For TiAl (P4/mmm), the pressure is sought at which the c-axis product of resistivity and mean free path equals 10.207 ×10⁻¹⁶ Ω m² to within 0.020 ×10⁻¹⁶ Ω m². The runs are done with r2SCAN in the unnamed plane-wave code. The available settings are limited to 0, 2, 4, 6 and 8 GPa.

The search starts at 0 GPa, which gives 10.707 ×10⁻¹⁶ Ω m². The starting setting lay at the limit of the range, and its value exceeded the target. All remaining candidates lay on one side of it. 2 GPa was tried next and gave 10.586 ×10⁻¹⁶ Ω m². By a straight line through the two latest values, the target lies at about 8.3 GPa. At 8 GPa, the nearest setting, the result is 10.216 ×10⁻¹⁶ Ω m². This lies within the tolerance of the target, so the search ends.